This section follows a search for the pressure that brings the lattice parameter c of Al2AsP (R3m) to 18.7970 Å, with a tolerance of 0.0300 Å, based on PBEsol runs in VASP 6.6.1. Runs are available at 0, 2, 4 and 8 GPa and at no other settings, which means the setting in question can only be one of these.

The first run, at 0 GPa, gives 19.3169 Å. It is known that pressure usually shortens the lattice parameters. With the current value too high, this pointed the search toward 2 GPa, and the run there gave 19.1628 Å. From a straight line through the last two runs, the target should be reached at about 6.7 GPa. The next run is therefore made at 8 GPa, the nearest setting available, and gives 18.7780 Å. That is close enough to 18.7970 Å to fall within the tolerance, and no further runs were needed.